A target mean nearest-neighbour distance among crystals that contain zinc

Using PBE+D3 in VASP 6.6.1, we calculate the mean nearest-neighbour distance of 14 crystals that contain zinc one at a time until one lies within 0.030 Å of 2.655 Å.

The mean atomic mass needs no new calculation. Its values for all candidates are:

| candidate | structure | mean atomic mass (u) |
|---|---|---|
| MgZnO2 | R3m | 30.42 |
| Mg4ZnO5 | Immm | 24.26 |
| ZnCdO2 | Cmmm | 52.45 |
| MgZn2O3 | P6_3mc | 33.84 |
| ZnTe | wurtzite | 96.49 |
| Mg3ZnO4 | Cmmm | 25.29 |
| ZnS | wurtzite | 48.72 |
| ZnCd2Hg2S5 | Imm2 | 85.17 |
| Cu2ZnSnS4 | Pmn2_1 | 54.93 |
| MgZn2CdO4 | Amm2 | 41.43 |
| Zn2PCl | P3m1 | 49.30 |
| Mg3ZnSe4 | Cmmm | 56.77 |
| ZnSe | rock salt | 72.18 |
| Zn4Te2SeS | Pmm2 | 78.47 |

For crystals that contain zinc, earlier results link a higher mean atomic mass to a larger mean nearest-neighbour distance in most cases. The choice of candidates follows this rule.

The first candidate is Zn2PCl. Its mean nearest-neighbour distance comes out as 2.342 Å. This is too low, so the next candidate has a higher mean atomic mass: Zn4Te2SeS, with 78.47 u. It gives 2.459 Å. The value is too low. ZnTe, with a higher mean atomic mass of 96.49 u, comes next and gives 2.643 Å. With this result the target of 2.655 Å is met, and the search among the crystals is complete.